**Tuning the band gap of TiNiSi (half-Heusler) by share of Si replaced by Ge**

The aim of this series is to determine at which share of Si replaced by Ge the band gap of TiNiSi (half-Heusler) reaches 0.77 eV, within 0.01 eV. Calculations with PBE in CP2K 2026.2 are used to answer this. Prior to these calculations, the crystal structures had been relaxed with PBEsol. The available settings are limited to 0, 25, 50, 75 and 100 %, and calculations at intermediate values are not possible.

The initial run was made at 50 % and produced 0.74 eV.

The value falls short of the target, but from one run it cannot be told which way to go. A second calculation at 25 % was carried out for this reason and yielded 0.77 eV. The search is therefore complete: 25 % gives 0.77 eV, which meets the target.